Volume per atom of LiAgCl2 (Pmn2_1) as a function of biaxial strain in the (001) plane

For LiAgCl2 (Pmn2_1), the biaxial strain in the (001) plane is sought that gives a volume per atom of 24.228 Å³ to within 0.020 Å³. Each setting is evaluated with SevenNet-l3i5 in SevenNet. Runs can be carried out at -1, -0.5, 0, +0.5 and +1 %, and at no other settings.

The first run, at 0 %, gives 24.128 Å³.

Given that stretching a crystal usually gives it more volume, and that the present value is too low, the setting +1 % follows. Its result is 24.302 Å³.

A linear estimate based on the last two results gives about +0.57 %. At +0.5 %, the nearest available setting, the value is 24.216 Å³.

This lies within the tolerance, and the search ends.